Finding the share of In replaced by Cd that gives InN (wurtzite) the wanted lattice parameter a

The question is at which share of In replaced by Cd the lattice parameter a of InN (wurtzite) reaches 3.5970 Å, within 0.0020 Å. We answer it with CHGNet 0.3.0 calculations in the chgnet package. Runs exist for 0, 5.56, 12.5 and 25 %. Those are the only settings we can pick from.

Our first setting is 12.5 %, and it gives 3.5921 Å. We're below the target, and from one run we can't see which way to go. The next run, at 0 %, gives 3.5808 Å. That step went the wrong way, so we go to the other side, to 25 %. It gives 3.6023 Å. The search ends without a match. Settings 12.5 % and 25 % are neighbours, and the target of 3.5970 Å lies between their results, but neither result is within the tolerance. The closer of the two is 12.5 %, at 3.5921 Å. Drawing a straight line between the two results, the target would be reached at about 18.5 %.